Selecting from crystals that contain potassium by band gap

Which of 9 crystals that contain potassium has a band gap of 2.35 eV, within 0.10 eV? We calculate the band gap one candidate at a time with PBEsol+SOC in GPAW. We take the crystal structures from an earlier relaxation with r2SCAN. The candidates and their known mean atomic masses:

\begin{tabular}{lrr}
\hline
candidate & structure & mean atomic mass (u) \\
\hline
KAs4ClO6 & P6/mmm & 39.2 \\
K3AuO & Pm-3m & 66.1 \\
KAs4IO6 & P6/mmm & 46.8 \\
K3BrO & Pm-3m & 42.6 \\
K3IO & Pm-3m & 52.0 \\
KAs4BrO6 & P6/mmm & 42.9 \\
KScS2 & R-3m & 37.0 \\
K3Sb & P6\_3/mmc & 59.8 \\
KIn2PC & P4mm & 62.3 \\
\hline
\end{tabular}

To choose candidates, we use a trend from earlier results: among crystals that contain potassium, a higher mean atomic mass mostly comes with a smaller band gap. First we compute KAs4ClO6 and find a band gap of 3.21 eV. Since the value is too high, we choose KAs4IO6, with a higher mean atomic mass of 46.8 u, and obtain 2.29 eV. This meets the target 2.35 eV, so this crystal is the one we look for. The search ends after two runs.